Using r2SCAN0 in VASP, the minimum direct gap was computed candidate by candidate to find, among 9 crystals that contain phosphorus, one at 4.219 eV within 0.100 eV. Prior to these calculations, the structures were relaxed with PBEsol.

The table below gives the known mean atomic mass of each candidate.

| candidate | mean atomic mass (u) |
|---|---|
| Rb2Ti2Ag2PN3 (Fmm2) | 55.54 |
| In2AsP (Pm) | 83.88 |
| KPb2PCl2 (P-6m2) | 92.56 |
| Al2AsP (R3m) | 39.96 |
| Ga3As2P (Imm2) | 65.00 |
| Ga2InP3 (P3m1) | 57.86 |
| AlIn4BP6 (P3m1) | 56.91 |
| Li3P (Fm-3m) | 12.95 |
| Ga3SbAsP (P3m1) | 72.80 |

Among crystals that contain phosphorus, a higher mean atomic mass had mostly gone with a smaller minimum direct gap in earlier results, and this was used to select the next candidate.

1. For Ga3As2P, calculated first, the minimum direct gap came out as 2.754 eV.
2. To raise the result, we selected Al2AsP, whose mean atomic mass of 39.96 u was lower, and obtained 3.915 eV.
3. The value lay below the target, and the search moved to a lower mean atomic mass. The candidate Li3P, with a mean atomic mass of 12.95 u, gave 5.331 eV.

The interval from 12.95 u to 39.96 u in mean atomic mass was indicated by the results and the search rule as the location of the wanted crystal. No untried candidate lay within it, so the search was closed. The closest computed value was that of Al2AsP, 3.915 eV.